## Finding the strain along [001] under uniaxial stress that gives NaTaO3 (Pnma) a target volume per atom

We look for the strain along [001] under uniaxial stress at which NaTaO3 (Pnma) has a volume per atom of 12.024 Å³, within 0.020 Å³, and run PBE calculations in VASP 6.6.1 to find it. A run is possible at -2, -1, 0, +1 and +2 %, and at no setting in between or beyond.

Starting at 0 %, the calculation gives 12.132 Å³. So far the result is too high. Because stretching a crystal usually gives it more volume, the next run uses -2 % and obtains 11.972 Å³. A straight line through the two latest runs hits the target at roughly -1.4 %. At -1 %, the nearest available setting, the result is 12.053 Å³. Between -2 % and -1 % the result passes the target of 12.024 Å³, but both values stay outside the tolerance and no further setting is available. The best result is 12.053 Å³, at -1 %. A straight line through the two results reaches the target at about -1.4 %.